## Dependence of the formation energy of Zn3CdO4 (Pm) on the share of Zn replaced by Mg

For Zn3CdO4 (Pm), the share of Zn replaced by Mg is varied until the calculated formation energy equals -1.575 eV/atom within 0.060 eV/atom. All runs use MACE-MPA-0 in MACE. Calculations are available only at the settings 0, 33.3, 66.7 and 100 %.

A first calculation at 100 % gives a value of -2.336 eV/atom. The result of the first run, made at an end of the range, is too low. Only settings on one side are left, and 33.3 % comes next, giving -1.743 eV/atom. A straight line through the last two runs reaches the target at about 14 %. The nearest available setting is 0 %, which gives -1.443 eV/atom. No available setting meets the tolerance. The settings 0 % and 33.3 % are neighbours, and the target of -1.575 eV/atom lies between their results, but neither result is close enough. The closer of the two is 0 %, with -1.443 eV/atom. A straight line between the two results reaches the target at about 15 %.